### Finding the biaxial strain in its plane that gives Nb2Se3S (single layer) a target mean nearest-neighbour distance

The search looks for the biaxial strain in its plane that brings the mean nearest-neighbour distance of Nb2Se3S (single layer) to 2.528 Å within 0.001 Å, using PBEsol calculations in GPAW 26.7.0. Calculations can be run at 0, +0.75, +1.5 and +2.25 % and at no other settings.

The first run, at 0 %, gives 2.512 Å.

The current value is too low. Since stretching a crystal usually moves its atoms apart, the next run uses +0.75 %, which gives 2.517 Å.

Drawing a straight line through the last two runs puts the target at about +2.40 %. The run at +2.25 %, nearest to it, gives 2.528 Å.

This is within the tolerance, so the search ends.